# Choice of share of Hf replaced by Nb for a set density of ZrHfZn2 (P4mm)

This entry seeks the share of Hf replaced by Nb at which ZrHfZn2 (P4mm) has a density of 8.1 g/cm³. A deviation of 0.1 g/cm³ is accepted. The runs use PBE in GPAW 26.7.0. The permitted settings are 0, 33.3, 66.7 and 100 %. Runs at other settings are not possible.

The search starts at 0 %. The value there is 8.9 g/cm³. The opening run used the extreme setting at one end. Its value lay above the target. The remaining candidates all lie on one side of it. Of these, 33.3 % comes next. It yields 8.5 g/cm³. The last two runs define a straight line. It meets the target at about 67 %. At 66.7 %, the nearest setting, the value is 8.0 g/cm³. The tolerance is met. The search is complete after three runs.

The following table records each run described above, from first to last.

```json
[
  {"share replaced (%)": 0, "density (g/cm³)": 8.9},
  {"share replaced (%)": 33.3, "density (g/cm³)": 8.5},
  {"share replaced (%)": 66.7, "density (g/cm³)": 8.0}
]
```